### Matching a required volume per atom of HfAl (WC type) through the strain along [1-100] under uniaxial stress

The aim of this part was to find the strain along [1-100] under uniaxial stress at which the volume per atom of HfAl (WC type) reached 19.38 Å³, within 0.01 Å³. To answer this, calculations were run with vdW-DF-cx in SIESTA. Calculations could be done only for the settings -2, -1, 0, +1 and +2 %, and no values between or beyond these were available.

The first setting tried was 0 %, and the result was 19.27 Å³. At this point the value was too low. From physics, stretching a crystal usually gives it more volume. Following this, +1 % was run next and gave 19.32 Å³. A linear estimate from the last two runs put the target at about +2.2 %. The closest setting available was +2 %, and the run there gave 19.38 Å³. Since this lay within the tolerance, no further runs were needed, and three runs had been made in total.